Finding the biaxial strain in the (100) plane that gives Co2AuSn (P4/mmm) a target density of states near the Fermi level

Using MVS in VASP 6.6.1, we looked for the biaxial strain in the (100) plane at which the density of states near the Fermi level of Co2AuSn (P4/mmm) equals 1.12 states/eV per atom to within 0.01 states/eV per atom. Before these calculations, all structures were relaxed with PBEsol. Only the settings -2, -1, 0, +1 and +2 % are available for runs, so the search is limited to these.

At 0 %, the first calculation yields 1.17 states/eV per atom.

This is too high, and a single run does not tell us which way to go, so a second run is made at +2 %. It gives 1.25 states/eV per atom.

The linear estimate from the last two runs is about −1.2 %. The closest setting we can use is −1 %, which yields 1.12 states/eV per atom.

This lies within the tolerance of the target, so the search ends here, after three runs.